For ZrAl2PbO6 (P4/mmm), the pressure is sought at which the lattice parameter a equals 3.6695 Å to within 0.0040 Å. Each run uses PBEsol in VASP. The available settings are limited to 0, 4, 8, 12 and 16 GPa.

A first calculation at 12 GPa gives 3.6286 Å. Given that pressure usually shortens the lattice parameters and that the present value is too low, the next run uses 4 GPa. Its result is 3.6672 Å. This meets the target of 3.6695 Å within the tolerance, and no further runs are needed.